This section determines the strain along [001] under uniaxial stress for which the uniaxial stress of SnS2 (I4/m) is 1.100 GPa within 0.100 GPa. All runs use LDA in SIESTA. Runs are available at -1.5, -0.75, +0.75 and +1.5 % and at no intermediate or further settings.

At -0.75 %, the first calculation gives -0.644 GPa.
Because more stretching needs more tensile stress, a value that is too low indicates which side to search. The next setting was +1.5 %, and the result was 1.165 GPa.
This is sufficiently close to the target of 1.100 GPa, so the search ends after two runs.